This search concerned the pressure needed for TiAlBi2O6 (I4/m) to reach a density of 9.278 g/cm³, within 0.020 g/cm³. The density was calculated with LDA, using VASP. Runs were possible at 0, 3, 6 and 12 GPa and at no intermediate or further settings.

The search began at 6 GPa, which gave 9.051 g/cm³.

Because pressure raises the density, and the value obtained so far was too low, the appropriate next setting was 12 GPa. It gave 9.273 g/cm³.

This was within the tolerance, and the search ended there.